Which biaxial strain in the (001) plane brings the strain normal to the plane of ZrSiO4 (I4_1/a) to -0.373 %? We accept results within 0.070 %. Each run is done with LAMMPS at the rigid-ion Morse level. Runs are only possible at -1, -0.5, +0.5 and +1 %.

Starting point: -0.5 %. This gives 0.366 %. So far the result is too high. From physics, a crystal that is stretched in a plane usually gets thinner across it. The next setting is chosen on the side this points to. +0.5 % gives -0.359 %. This value is close enough to the target of -0.373 %. The search took two runs.